Using SIESTA 5.4.2 with LDA, we change the biaxial strain in the (0001) plane for Si (P6_3/mmc) until its minimum direct gap lies within 0.03 eV of 0.52 eV. No setting other than 0, +1.2, +2.4 and +3.6 % can be run.

We start at 0 % and obtain 0.97 eV. Since the first run, at an extreme setting, came out too high, the search can only move in one direction. +2.4 % is next and yields 0.54 eV. The result is close enough to 0.52 eV, and the search ends here.